Progress on adjusting strain along [0001] under uniaxial stress to bring the uniaxial stress of AlGa3Sb4 (R3m) to a target value

The question for AlGa3Sb4 (R3m) is at which strain along [0001] under uniaxial stress its uniaxial stress reaches 0.866 GPa, within 0.200 GPa. We answer it with RPBE calculations in SIESTA 5.4.2. We can run the calculation at -2, -1, +1 and +2 %, but not at settings between these values.

The first run, at -2 %, gives -1.689 GPa.

Our current value was too low. Physics helps here: more stretching needs more tensile stress. That fixes the side of the next setting, +1 %, and the run there gave 0.820 GPa.

This lies close enough to the target value of 0.866 GPa, so no further runs are needed.